# Finding the uniaxial strain along z at which Al2CdS4 (I-4) reaches a target width of the top valence band

Calculations with PBEsol in the unnamed plane-wave code are used to locate the uniaxial strain along z at which Al2CdS4 (I-4) has a width of the top valence band of 0.50 eV, within 0.01 eV. Calculations are available only at -3, -2.25, -1.5, -0.75 and 0 %.

A first calculation at 0 % yields 0.46 eV. A value that is too low at the extreme setting of the range leaves only one direction open. The search continued with -0.75 % and obtained 0.48 eV. From a linear estimate through the last two points, the target lies at about -1.50 %. The next run therefore uses -1.5 % and gives 0.50 eV. With this result inside the tolerance, the search is complete.